The question is which of 13 crystals of space group Imma has a formation energy of -2.2284 eV/atom, within 0.0800 eV/atom. The formation energy is calculated for one candidate at a time with MACE-MPA-0 in MACE.

The table below lists the volume per atom of each candidate, as known from earlier calculations.

| candidate | volume per atom (Å³) |
|---|---|
| InTl | 29.351 |
| MgTiPtO4 | 12.123 |
| ZrTaAl4 | 17.011 |
| HfSnO4 | 15.777 |
| LiTaTeO6 | 15.388 |
| ReSnS4 | 21.819 |
| Na2BiSbSe4 | 26.991 |
| TaNbSe5 | 28.289 |
| Hf2SiN4 | 11.646 |
| Mg3SiS | 21.964 |
| AlBiO3 | 11.211 |
| ScInFeS4 | 21.283 |
| HfSnSe4 | 27.872 |

Earlier results show that, for crystals of space group Imma, those with a larger volume per atom mostly have a higher formation energy. The choice of candidates follows this. I started with InTl, whose formation energy comes out as 0.0123 eV/atom. That is too high, so the next candidate should have a smaller volume per atom: Hf2SiN4, with 11.646 Å³. It gives -1.2401 eV/atom. The value is above the target. A crystal with a smaller volume per atom is needed, so I took AlBiO3 (volume per atom of 11.211 Å³), and it gives -2.2071 eV/atom. This crystal matches the target within tolerance, which ends the search.